Using VASP with PBEsol, I went through 14 point defects in crystals that contain sulfur one at a time to find one with a maximum gap near the Fermi level of 1.512 eV, within 0.060 eV. From earlier calculations, the distance to the site's neighbours of each candidate is already known:

| candidate | crystal structure | defect | mean distance to neighbours (Å) |
|---|---|---|---|
| Lu2CdS4 | spinel | Hf-doped, cell of 28 atoms | 2.552 |
| TiSn3S8 | R-3m | 6.25% I | 2.980 |
| MoS2 | – | 25% Re, sheet | 2.386 |
| TaAgS3 | Pnma | 12.5% Ca | 2.731 |
| Zn2SeS | R3m | As-doped, cell of 28 atoms | 2.397 |
| ZnIn2S4 | spinel | Cu-doped, cell of 28 atoms | 2.303 |
| WMoTeS3 | – | 16.7% Ta, sheet | 2.427 |
| CdS2 | Pa-3 | Se-doped, cell of 24 atoms | 2.225 |
| Li2GePbS4 | I-42m | Si-doped, cell of 32 atoms | 2.137 |
| Bi2Sb2Te3S3 | – | Mg-doped, sheet, cell of 20 atoms | 2.821 |
| CuCSN | P6_3mc | O-doped, cell of 32 atoms | 1.211 |
| ZnCdSeS | Pmm2 | Cl-doped, cell of 32 atoms | 2.692 |
| Cd3Se2S | R3 | As-doped, cell of 24 atoms | 2.582 |
| Zn2CdTeS2 | P3m1 | Sb-doped, cell of 36 atoms | 2.624 |

Guide for the choice: in earlier results for point defects in crystals that contain sulfur, those with a larger distance to the site's neighbours mostly have a smaller maximum gap near the Fermi level.

Candidate 1 is Hf-doped Lu2CdS4, with a maximum gap near the Fermi level of 0.952 eV.

That's too low, so next is a crystal with a smaller distance to the site's neighbours: Si-doped Li2GePbS4, at 2.137 Å. It gives 2.166 eV.

The last two results, joined by a straight line, point to a distance to the site's neighbours of about 2.361 Å. Among the candidates left, MoS2 with 25% Re is nearest, with 2.386 Å, and gives 1.733 eV.

That's too high, so next is a crystal with a larger distance to the site's neighbours: WMoTeS3 with 16.7% Ta, at 2.427 Å. It gives 1.546 eV.

This result fits, so this crystal is the answer and the search ends.